## Finding a match for a given band gap in crystals of space group R3

Which of these 12 crystals of space group R3 has a band gap of 0.922 eV, within 0.100 eV? We calculate the band gap one candidate at a time, using PBE in GPAW.

Earlier runs already give the formation energy for all candidates. See the table.

```
candidate   formation energy (eV/atom)
NaLiNbSbS6                      -0.731
HfTiMn2O6                       -2.447
TiFe2RuO6                       -1.589
MnSnSe3                         -0.367
CrAl3O6                         -2.678
AlGa6Sb7                        -0.174
NbAlCd2S6                       -0.753
Na3NbH6O7                       -1.594
LaFe2BiO6                       -1.785
MnSnS3                          -0.444
Co6NiPtSi8                      -0.517
MnSnTe3                         -0.138
```

The choice follows a trend seen in earlier results. For crystals of space group R3, those with a higher formation energy mostly have a smaller band gap.

1. First candidate: TiFe2RuO6. Its band gap is 0.155 eV.
2. The value falls short. A crystal with a lower formation energy should help. HfTiMn2O6, at -2.447 eV/atom, gives 1.446 eV.
3. The result is above target. We move to a higher formation energy and pick LaFe2BiO6 (-1.785 eV/atom). Result: 0.875 eV.

That matches the target of 0.922 eV. This is the crystal sought.